We seek the biaxial strain in the (110) plane at which Sr2TiNbO6 (P4/mmm) has a volume per atom of 12.64 Å³, within 0.03 Å³. The calculations use WC in SIESTA. We can run the calculation at -1.6, -0.8, 0, +0.8 and +1.6 %, and at no other setting.

The first run is at 0 %. It gives 12.48 Å³. The value so far is too low. We know that stretching a crystal usually gives it more volume. The next setting is therefore +1.6 %. It gives 12.77 Å³. From the last two runs, a straight line gives about +0.88 %. We take +0.8 %, the nearest setting. It returns 12.62 Å³. The result is close enough to 12.64 Å³. No further run is needed.